The question is which pressure brings the mean nearest-neighbour distance of Cd2TeS (R3m) to 2.6237 Å, with a tolerance of 0.0010 Å. It is answered with PBEsol calculations in Quantum ESPRESSO 7.5. Results can be obtained for 0, 0.5, 1 and 1.5 GPa, and for no setting in between or beyond.

The first run, at 1.5 GPa, gives 2.6023 Å. The last result is too low. Given that pressure usually brings the atoms closer together, the search moves to 0.5 GPa. This setting yields 2.6161 Å.

The linear estimate from the last two runs is about -0.05 GPa. The closest setting that can be run is 0 GPa, and it gives 2.6234 Å. This meets the target within the tolerance. The search ends after three runs.